We want to know the biaxial strain in its plane for which the minimum direct gap of GaInSe2 (single layer) comes to 1.569 eV within 0.030 eV. Calculations with PBEsol, carried out in GPAW 26.7.0, will tell us. For this task, the runs have been set up at 0, +1, +2 and +4 % and at no other settings.

As a starting point we take 0 %, and the result is 1.707 eV. Since the first run already sat at an end of the range and came out too high, the search can only move the other way. +2 % gives 1.398 eV.

A straight line through the last two runs reaches the target at about +0.9 %. The nearest available setting is +1 %, and it gives 1.580 eV. Since the value now falls within the tolerance, no further runs are needed, and the search finishes after three runs.

Here are all the runs from this section, listed in the order they were carried out.

```
strain (%),minimum direct gap (eV)
0,1.707
2,1.398
1,1.580
```